Which crystal should we pick? The candidates are 10 crystals that contain potassium. The goal is a density of 4.3 g/cm³, within 0.1 g/cm³. We compute the density of each candidate separately, with SevenNet-l3i5 in SevenNet 0.13.0.

The table below lists the mean atomic mass of each candidate. These values are already known.

| candidate | structure | mean atomic mass (u) |
|---|---|---|
| RbKZn2F6 | P4/mmm | 37 |
| Rb2KScF6 | I4/m | 37 |
| K2NbSbO6 | Fm-3m | 39 |
| KLaZr2O6 | Fm-3m | 46 |
| KLi2AsO4 | I-42m | 24 |
| KLaHf2O6 | Amm2 | 63 |
| KCuMoN2 | P-4m2 | 45 |
| K2TiAgF6 | Fm-3m | 35 |
| K2TaSbO6 | Fm-3m | 48 |
| KTlCl2 | P4/mmm | 79 |

Among crystals that contain potassium, a higher mean atomic mass mostly goes with a higher density. This guides our choice.

Our first calculation is for K2TiAgF6. It gives 3.4 g/cm³.

With the result below the target, the search moved to KCuMoN2, whose mean atomic mass is higher at 45 u, and obtained 4.5 g/cm³.

Above the target, so the next candidate should have a lower mean atomic mass. K2NbSbO6, at 39 u, gives 4.9 g/cm³.

The result for K2NbSbO6 moved away from the target. This goes against the rule of thumb. So the mean atomic mass is not all that counts. We carry on. Since the value exceeds the target, the next candidate should have a lower mean atomic mass. This is RbKZn2F6, at 37 u, which yields 4.3 g/cm³.

That is our crystal. In total we made four runs.